Search over 10 crystals that contain magnesium. Target mean nearest-neighbour distance: 2.65 Å within 0.03 Å. Each candidate is a separate PET-OMat-S calculation in UPET.

The table lists the mean atomic mass of all candidates, known beforehand.

```
candidate	mean atomic mass (u)
MgZn5S6 (P3m1)	45.30
Mg2WB6 (P6/mmm)	33.03
MgGeSeS (R3m)	51.99
Li2Y2MgSn (P-6m2)	55.78
MgZn2CdTe4 (Cm)	97.23
MgZnTe2O8 (P2)	39.41
Mg4VN4 (P-43m)	22.69
MgCu2 (P6/mmm)	50.47
Mg3ZnS4 (C2/m)	33.32
Mg4Pd (Ccce)	40.73
```

Among crystals that contain magnesium, a higher mean atomic mass mostly goes with a larger mean nearest-neighbour distance. This is known from earlier results. The search uses it to pick candidates.

The first candidate is MgZn5S6. Its mean nearest-neighbour distance comes out as 2.37 Å. The result is below the target. Li2Y2MgSn has a higher mean atomic mass (55.78 u) and is tried next. It gives 2.96 Å. The two latest results on a straight line point to a mean atomic mass near 50.27 u. Of the remaining crystals, MgCu2 is closest, with 50.47 u. It gives 2.56 Å. A straight line through the last two results puts the target at a mean atomic mass of about 51.66 u. MgGeSeS comes nearest among those left, at 51.99 u. It gives 2.68 Å. The target was 2.65 Å. This crystal meets it. No further candidates are needed.